For 11 barium-doped crystals that contain oxygen I look for a change in volume per atom of 1.286 %, allowing 0.100 %. The change in volume per atom is calculated in VASP with PBEsol, one candidate after another.

Earlier calculations give the following values of distance to the site's neighbours for the candidates.

```
candidate   crystal structure                      defect  mean distance to neighbours (Å)
Rb3CuO2                P2_1/c  Ba-doped, cell of 24 atoms                             2.61
ZrTi2Pb3O9                 Pm  Ba-doped, cell of 30 atoms                             2.75
LaCrO3                   R-3c  Ba-doped, cell of 40 atoms                             2.74
Sr2TiNbO6                I4/m  Ba-doped, cell of 30 atoms                             2.83
LaMg2TaO6                 R-3  Ba-doped, cell of 40 atoms                             2.60
CsOs2O6                 Fd-3m  Ba-doped, cell of 36 atoms                             2.95
CsRbSb2O6               Fm-3m  Ba-doped, cell of 40 atoms                             2.83
Sr2NiTeO6                I4/m  Ba-doped, cell of 30 atoms                             2.73
KBrO4                  I4_1/a  Ba-doped, cell of 24 atoms                             2.78
LiTaO3                    R3c  Ba-doped, cell of 40 atoms                             2.44
SrO                 rock salt  Ba-doped, cell of 32 atoms                             2.65
```

The choice is guided by a trend seen earlier for barium-doped crystals that contain oxygen. Where the distance to the site's neighbours is larger, the change in volume per atom is mostly smaller.

I start with Ba-doped KBrO4 and obtain 0.028 %. The value falls short of the target. Next comes Ba-doped SrO, with a smaller distance to the site's neighbours of 2.65 Å, and it gives 1.437 %. Too high. I therefore pick Ba-doped Sr2NiTeO6, whose distance to the site's neighbours is larger at 2.73 Å, and obtain 1.229 %. This is the crystal I was looking for.